Here 11 point defects in crystals that contain sulfur are screened for a change in volume per atom of 1.802 %, with a tolerance of 0.400 %, by calculating one candidate after the other with LAK in VASP.

Earlier calculations already give the distance to the site's neighbours for every candidate, as listed here:

```
candidate  crystal structure                                           defect  mean distance to neighbours (Å)
ScS                rock salt                                         12.5% Se                            2.801
MnCu2SnS4              I-42m                                           25% Br                            2.784
Cd4Se3S                P-43m                       Br-doped, cell of 32 atoms                            2.969
Rb2S            antifluorite                                            25% I                            3.751
SnS2                   Fd-3m                                           25% Mg                            2.605
LaCuSO                  Cmme  25% Mg, +0.5% biaxial strain in the (110) plane                            2.428
Cd3SeS2                P-3m1                                           25% Bi                            3.261
CdS              zinc blende                                          12.5% I                            3.006
ZnS                 wurtzite                                           25% Ga                            2.526
ZnHgSeS                   Cm  25% Au, −3% biaxial strain in the (10-10) plane                            2.570
Zr2CS               P6_3/mmc                                           25% Hf                            2.296
```

In earlier results for point defects in crystals that contain sulfur, those with a larger distance to the site's neighbours have mostly had a larger change in volume per atom as well, and this guides the choice here.

1. The first candidate is Rb2S with 25% I, and its change in volume per atom comes out at 11.197 %.
2. The result is too high, so a crystal whose distance to the site's neighbours is smaller comes next. That is ScS with 12.5% Se (2.801 Å), which gives 2.215 %.
3. A linear estimate from the last two results points to a distance to the site's neighbours of roughly 2.757 Å. The nearest remaining crystal is MnCu2SnS4 with 25% Br (2.784 Å), and its result is 10.282 %.
4. The result for MnCu2SnS4 with 25% Br moved away from the target, against the rule of thumb, so the distance to the site's neighbours is evidently not all that matters. The search continues regardless. Being too high, this calls for a candidate with a distance to the site's neighbours that is smaller. LaCuSO with 25% Mg, at 2.428 Å, gives 2.165 %.

This is the crystal we were looking for, so the search stops here.